This study identifies, by calculation, the thickness of a film with (110) faces required for the minimum direct gap of Li3As (Fm-3m) to equal 0.7 eV within 0.1 eV. All runs use PBE as implemented in GPAW 26.7.0. No settings other than 6.5, 10.8, 15.2 and 19.5 Å were included in the calculations.

The first calculation, at 10.8 Å, gives 1.0 eV. As the result lies above the target and the direction of change is not yet known, a second calculation is carried out at 15.2 Å. It gives 1.1 eV. The last step moved in the wrong direction, so the next run is at 6.5 Å, on the other side. It gives 0.7 eV. This value meets the target within the tolerance, and no further calculations are required.